**Matching a wanted maximum atomic spin moment in Mn2NiSnO6 (R3) by changing the biaxial strain in the (0001) plane**

For Mn2NiSnO6 (R3), I look for the biaxial strain in the (0001) plane at which the maximum atomic spin moment comes to 4.062 μB, within 0.020 μB, using MS2 in GPAW. I relaxed the crystal structures beforehand with PBE, a different method from the one behind these values. The available runs cover -1.5, 0, +1.5 and +3 %, with nothing in between.

Starting at 0 %, I get a value of 4.029 μB.

That falls short of the target, but one run alone does not show which way to go. At +1.5 % I get 4.105 μB.

Although 4.062 μB falls between the results for the neighbouring settings 0 % and +1.5 %, neither of them comes within the tolerance, so the search ends without a match. Of the two, 0 % comes closest with 4.029 μB, and interpolating linearly between them puts the target near +0.7 %.